## The pressure at which CoGe (P2_13) reaches a given mean nearest-neighbour distance

For CoGe (P2_13), which pressure gives a mean nearest-neighbour distance of 2.3385 Å, within 0.0009 Å? Each run is a PET-MAD-S 1.6 calculation in UPET. The set of possible settings is fixed. It consists of 0, 2, 4, 6 and 8 GPa.

First run: 0 GPa, giving 2.3465 Å. Because pressure usually brings the atoms closer together and the current value is too high, the next setting to try is 2 GPa. This yields 2.3424 Å. A straight line through the last two runs reaches the target at about 3.9 GPa. The nearest available setting is 4 GPa. It gives 2.3379 Å. This lies within the tolerance. The search ends.